A crystal with an electron affinity of 3.88 eV, to within 0.09 eV, is to be found among 10 films that contain oxygen. Each candidate is calculated in turn with LDA in Quantum ESPRESSO 7.5. Values of the mean nearest-neighbour distance from earlier calculations are given below for all candidates.

```
candidate	crystal structure	film	mean nearest-neighbour distance (Å)
TiO2(100)	C2/m	5.8 Å	1.825
Ag6SO2(111)	–	8 Å, S at the surface	2.069
In2Si2O7(110)	C2/m	5.1 Å	1.707
ZrHfO4(010)	Pc	10.0 Å	2.043
ZrTiO4(010)	Pc	9.8 Å	1.881
NaNbO3(11-20)	R3c	10.8 Å	1.954
Ga2O3(100)	C2/m	5.9 Å	1.850
AlGaO3(11-20)	R3c	4.9 Å	1.821
ScAlO3(11-20)	R3c	5.0 Å	1.860
Sr3Ca2O5(010)	C2/m	3.5 Å	2.191
```

In the earlier results for films that contain oxygen, the electron affinity was mostly smaller for crystals whose mean nearest-neighbour distance is larger. This trend guided the order in which candidates were examined.

First, TiO2(100) is calculated, giving an electron affinity of 4.93 eV. Since the value is too high, a candidate with a larger mean nearest-neighbour distance is chosen. ZrTiO4(010) (1.881 Å) gives 4.29 eV. A straight line through the last two results puts the target at a mean nearest-neighbour distance of about 1.917 Å. Of the remaining candidates, NaNbO3(11-20) comes closest (1.954 Å), and it gives 4.26 eV. The last value lies above the target. Moving to a larger mean nearest-neighbour distance, ZrHfO4(010) (2.043 Å) is calculated, and 3.91 eV is obtained. The target of 3.88 eV is matched within the tolerance by this crystal, and the search was closed after four runs.